Finding the share of In replaced by Ga that gives InAs (zinc blende) a desired linear thermal expansion coefficient at 300 K

Suppose we need the linear thermal expansion coefficient at 300 K of InAs (zinc blende) to be 5.09 ×10⁻⁶/K, within 0.05 ×10⁻⁶/K. Calculations with PBEsol in VASP 6.6.1 tell us which share of In replaced by Ga achieves this. Calculations are available only at the following settings: 0, 25, 50, 75 and 100 %.

The first run, at 75 %, gives 6.06 ×10⁻⁶/K. This is too high, and from one run alone we cannot tell which way to go. A second run at 100 % gives 6.12 ×10⁻⁶/K. The result moved the wrong way, so the next run lies on the other side, at 50 %, and gives 5.95 ×10⁻⁶/K. The last step went the right way but not far enough, so we go on to 0 %, which gives 5.09 ×10⁻⁶/K. This is close enough to 5.09 ×10⁻⁶/K to end the search, which took four runs in total.